Finding the biaxial strain in its plane that sets the film height of ScGe2SbS5 (single layer)

At which biaxial strain in its plane does the film height of ScGe2SbS5 (single layer) reach 12.8 Å, within 0.1 Å? We answer this with PET-MAD-S 1.6 calculations in UPET 0.3.1. The available settings are -2, -1, 0, +1 and +2 %. No other settings can be run.

The first run, at 0 %, gives 12.5 Å. The value is too low, but the direction is not yet known. A second run at -2 % gives 12.8 Å. This is within the tolerance, so the search ends.